At which strain along [001] under uniaxial stress does the uniaxial stress of Al3Ga5N8 (Cm) reach −2.83 GPa, within 0.40 GPa? Calculations with SevenNet-l3i5 in SevenNet 0.13.0 answer this. Calculations are available only at -1.5, -0.75, +0.75 and +1.5 %.

A first calculation at +0.75 % yields 1.98 GPa.

So far the value was too high. The search moved to −0.75 % because more stretching needs more tensile stress. This run gave −1.99 GPa.

The direction was right, but the step was too short. A run at −1.5 % follows. The result is −3.97 GPa.

Neither −1.5 % nor −0.75 % gives a result within the tolerance, although the target of −2.83 GPa lies between them. They are neighbouring settings. The closer value, −1.99 GPa, belongs to −0.75 %. A straight line between the two results reaches the target at about −1.07 %.

A full list of the runs follows. The table keeps the order in which they were made.

| strain (%) | uniaxial stress (GPa) |
|---|---|
| 0.75 | 1.98 |
| −0.75 | −1.99 |
| −1.5 | −3.97 |